For Al2SiO5 (P-1), the question is at which strain along [001] under uniaxial stress the minimum direct gap reaches 7.94 eV, within 0.02 eV. Calculations with HSE06@PBE in GPAW answer it one run at a time. The crystal structures used here had been relaxed beforehand with a different method, r2SCAN. It helps to keep in mind that the calculations cover just -3, -1.5, 0, +1.5 and +3 %, and nothing beyond these settings.

Starting at +3 %, the calculation returns 7.63 eV. The first run already used a setting at one end of the available range, and its result came out too low. That leaves only settings on one side to try, so the next run uses 0 %. It gives 7.85 eV. A linear estimate from the last two runs puts the target near -1.2 %. The nearest setting we can use is -1.5 %, and it yields 7.93 eV. That result lies within the tolerance, and the search ends here, after three runs.